Minimum direct gap of AlGa3B2N6 (Cm) as a function of pressure

This entry determines the pressure at which the minimum direct gap of AlGa3B2N6 (Cm) reaches 3.326 eV, within 0.009 eV, using rSCAN calculations in VASP. Structural relaxation preceded these calculations and was done with r2SCAN. Runs exist for 0, 2.5, 5 and 10 GPa only.

A first calculation at 0 GPa returns 3.231 eV.

Too low a value at the very first setting, which lies at one end of the range, leaves settings on one side only. Of these, 5 GPa is tried next and gives 3.325 eV.

The run at 5 GPa gives 3.325 eV, which meets the target. In total two runs were needed.